Among 11 crystals of space group P-6m2, one is sought whose longitudinal speed of sound equals 6.5 km/s to within 0.1 km/s. Calculations with PET-OMat-S in UPET are made for a single candidate at a time.

The mean nearest-neighbour distance of each candidate is known from earlier calculations and is listed below.

| candidate | mean nearest-neighbour distance (Å) |
|---|---|
| Ta2Nb3P5 | 2.548 |
| Ta4VN5 | 2.198 |
| Fe3Ge2 | 2.390 |
| Cr2BiSb | 2.778 |
| CaLiAs | 2.719 |
| Mg2TeSe | 2.857 |
| Ti6NbCrC4 | 2.239 |
| Zr3W2N5 | 2.222 |
| HfTi3AlN3 | 2.222 |
| Lu2NiSi3 | 2.524 |
| ZrNi6Si4 | 2.322 |

Earlier results for crystals of space group P-6m2 show that those with a larger mean nearest-neighbour distance mostly have a lower longitudinal speed of sound, and this guides the choice of candidates. The first candidate is Mg2TeSe, whose longitudinal speed of sound comes out at 4.3 km/s. The value falls short of the target, so the next candidate should have a smaller mean nearest-neighbour distance. Fe3Ge2, at 2.390 Å, gives 5.3 km/s. The result lies below the target. The next choice, Ta4VN5, has a smaller mean nearest-neighbour distance of 2.198 Å and gives 6.8 km/s. A straight line through the two most recent results gives an estimated mean nearest-neighbour distance of 2.236 Å for the target. Ti6NbCrC4, whose mean nearest-neighbour distance of 2.239 Å is the nearest available, gives 7.0 km/s. Ti6NbCrC4 does not follow the expected trend: its result is further from the target. The mean nearest-neighbour distance alone is therefore not a reliable guide, and the search carries on. Since the result is above the target, ZrNi6Si4 is chosen next for its larger mean nearest-neighbour distance of 2.322 Å. Its result is 6.5 km/s. With this the search is complete after five runs: this is the crystal required.